## Maximum zone-centre phonon frequency without LO shift screening across crystals with the rock-salt structure

Sought: a crystal, out of 10 crystals with the rock-salt structure, whose maximum zone-centre phonon frequency without LO shift is within 9.0 cm⁻¹ of 372.4 cm⁻¹. Method: PBEsol. Program: Quantum ESPRESSO. One candidate per run.

The candidates and their bulk modulus, taken from earlier calculations:

```
candidate  bulk modulus (GPa)
RbF                      29.0
InAs                     72.8
CaS                      61.8
AlP                     108.8
CuO                     207.8
SrS                      53.3
LiCl                     35.1
MgS                      78.3
CaSe                     53.1
NiH                     226.1
```

Among crystals with the rock-salt structure, a higher bulk modulus mostly goes with a higher maximum zone-centre phonon frequency without LO shift, according to earlier results. The choice of the next candidate follows this trend. Run 1: InAs, maximum zone-centre phonon frequency without LO shift 123.4 cm⁻¹. This is too low, so a crystal with a higher bulk modulus is next: CuO, with a bulk modulus of 207.8 GPa. It gives 377.7 cm⁻¹. This meets the target within the tolerance, and the search among the crystals ends here.